### A scan over the strain along [100] under uniaxial stress to reach a wanted volume per atom for AlCu (C2/m)

The question here is at which strain along [100] under uniaxial stress the volume per atom of AlCu (C2/m) reaches 13.522 Å³, within 0.006 Å³. We answer it with EAM calculations in LAMMPS. Runs can be done at -0.8, 0, +0.8 and +1.6 %, but not at any setting in between or beyond.

The first run, at +0.8 %, gives 13.480 Å³. Physics helps here: stretching a crystal usually gives it more volume. As the current value is too low, we move to +1.6 %. The result is 13.519 Å³. That meets the target of 13.522 Å³. The search is complete after two runs.